Adjusting biaxial strain in the (010) plane to reach a target band gap for Al2GaInO6 (Cm)

This search looks for the biaxial strain in the (010) plane at which the band gap of Al2GaInO6 (Cm) equals 3.00 eV within 0.02 eV. Each run is a PBEsol calculation in VASP. Calculations can be run at -3, -2, -1 and 0 %, but not at values in between or beyond these.

My first run is at 0 % and gives 2.78 eV.

Run one was made at the extreme setting and fell short of the target. With the remaining settings all on one side, −1 % came next. Its result was 2.88 eV.

A straight line through the last two runs reaches the target at about −2.2 %. The nearest available setting is −2 %, which gives 2.97 eV.

The last step went the right way but not far enough, so I run further on at −3 %. It gives 3.05 eV.

Between the neighbouring settings −3 % and −2 % the result passes 3.00 eV, but it lands within the tolerance at neither. The nearest result is 2.97 eV, at −2 %. A straight-line estimate places the target at about −2.4 %.